# Thickness of a film with (0001) faces as a means of fixing the surface energy of AlGaO3 (R-3)

Target: a surface energy of 1.211 J/m² ± 0.005 J/m² for AlGaO3 (R-3). Parameter varied: thickness of a film with (0001) faces. Method: PBEsol, VASP. The available settings are limited to 4.4, 8.8, 13.3 and 17.7 Å, and each run uses one of these.

Run 1, at 17.7 Å, gives 1.121 J/m². Since the result at the extreme setting was already too low, the search continues on the one remaining side with 8.8 Å, which gives 1.123 J/m². The step went in the right direction but not far enough, so the next run is at 4.4 Å, further on. It gives 1.214 J/m². With this result inside the tolerance, the search is concluded.